Dependence of the volume per atom of Ba2Ti2Co2As4O (I4/mmm) on the biaxial strain in the (001) plane

For Ba2Ti2Co2As4O (I4/mmm), the biaxial strain in the (001) plane is varied until the calculated volume per atom equals 20.48 Å³ within 0.02 Å³. All runs use CHGNet 0.3.0 in the chgnet package. Calculations are available only at the settings -1.2, 0, +1.2 and +2.4 %.

The initial run is made at 0 % and gives 20.22 Å³. It is established that stretching a crystal usually gives it more volume. Since the value so far is too low, the search moved to +1.2 %, where the calculation gave 20.38 Å³. From the last two runs, a linear estimate puts the target at roughly +2.0 %. At +2.4 %, the nearest setting available, the result is 20.48 Å³. This is close enough to the target of 20.48 Å³, and the search stops.